# Setting the density of Se2C (Pnma) through control of pressure

The aim is to find the pressure that brings the density of Se2C (Pnma) to 4.06 g/cm³ within 0.09 g/cm³, using HSE06+D3 calculations performed in VASP. The available runs are restricted to the settings 0, 2, 4 and 8 GPa.

The search starts at 0 GPa, where the result is 2.81 g/cm³. The last value was too low. Because pressure raises the density, the search continued at 2 GPa, where the value is 3.64 g/cm³. The last step brought the result closer without reaching the target. A further step to 4 GPa gives 4.07 g/cm³. The value is within the tolerance of the target, so the search stops here, after three runs in total. The setting for exactly 4.06 g/cm³, interpolated between the runs, is about 3.95 GPa.